The question here is which of the 13 crystals that contain silver comes to a band gap of 2.64 eV, to within 0.10 eV. Calculations are done one candidate at a time, with HSE06 in the unnamed plane-wave code. All structures were relaxed with PBEsol in an earlier step, and were not relaxed again for these calculations. The mean atomic mass of each candidate is already known and is listed below.

| candidate | structure | mean atomic mass (u) |
|---|---|---|
| Li4CuAg3S4 | I-42m | 45.26 |
| MnAg6O4 | P6_3mc | 69.65 |
| AgBiO2 | R-3m | 87.21 |
| Rb2Ag2SiGeO6 | C2 | 48.62 |
| AgBiSe2 | R-3m | 118.70 |
| AgSnAs | P4_2/mmc | 100.50 |
| CuAgI2 | P3m1 | 106.30 |
| CoAgO2 | R-3m | 49.70 |
| AgSn2 | R-3m | 115.10 |
| AgBiS2 | R-3m | 95.24 |
| LiAgS | P4_2/mmc | 48.96 |
| KNa2AgO2 | I4mm | 37.49 |
| Ag2SeC2SN2 | Pm | 47.35 |

For crystals that contain silver, earlier results link a higher mean atomic mass to a smaller band gap in most cases, so candidates were chosen with this in mind. First candidate: AgBiS2, 1.02 eV. To bring the value up, a candidate with a lower mean atomic mass is needed. CoAgO2, whose mean atomic mass is 49.70 u, gives 2.67 eV. The search ends with this crystal, whose result is within the tolerance.